**Which pressure brings the density of Ga2In4As5P (P3m1) to a set value**

The question is which pressure gives Ga2In4As5P (P3m1) a density of 5.353 g/cm³, to within 0.020 g/cm³, and it is answered by MACE-MPA-0 calculations in MACE 0.3.16. Here the available settings are 0, 1.5, 3 and 4.5 GPa, and results exist for no others.

Starting at 4.5 GPa, the result is 5.471 g/cm³. As the value we have is too high, we use the fact that pressure raises the density to decide where to go next. This points to 3 GPa, for which the calculation gives 5.358 g/cm³. Since this lies within the tolerance of the target value, we stop here, having made two runs in total.